Biaxial strain in the (0001) plane and the in-plane stress of AuGe2SbTe5 (P3m1)

Calculations with rev-vdW-DF2, performed in Quantum ESPRESSO, are used to determine the biaxial strain in the (0001) plane at which AuGe2SbTe5 (P3m1) attains an in-plane stress of -1.179 GPa, within 0.100 GPa. Runs are restricted to the settings -2, -1, +1 and +2 %.

A first calculation at +1 % gives a value of 0.690 GPa. At this stage the result was too high. It is known that more stretching needs more tensile stress. Accordingly, the search moved to -2 %, where the calculated value was -1.163 GPa. This satisfies the tolerance. In total the search comprised two runs.